The task is to find the share of S replaced by Se at which the lattice parameter c of Zn2CdHgS4 (Pm) reaches 7.11 Å, within 0.02 Å. We answer it with MACE-MPA-0+D3(BJ) calculations in MACE. Here the available settings are 0, 25, 50, 75 and 100 %, and results exist for no others.

We begin at 100 % and obtain 7.31 Å. We started at one end of the available settings, and the value there is too high. Only the settings on the opposite side can help, so the next run uses 75 % and yields 7.25 Å. Taking the last two runs as points on a straight line puts the target at roughly 17 %. Running at 25 %, as near to that as the settings allow, gives 7.08 Å. The target falls between what 25 % and 75 % gave, so 50 % comes next and gives 7.17 Å. The search therefore stops without success. The results for 25 % and 50 %, two neighbouring settings, enclose 7.11 Å, but neither is within the tolerance. We report 25 % as the closest, with 7.08 Å, and note that a straight line between the two results reaches the target at about 33 %.

Taken together, the runs described so far are these, listed in the order in which they were performed:

| share replaced (%) | c (Å) |
|---|---|
| 100 | 7.31 |
| 75 | 7.25 |
| 25 | 7.08 |
| 50 | 7.17 |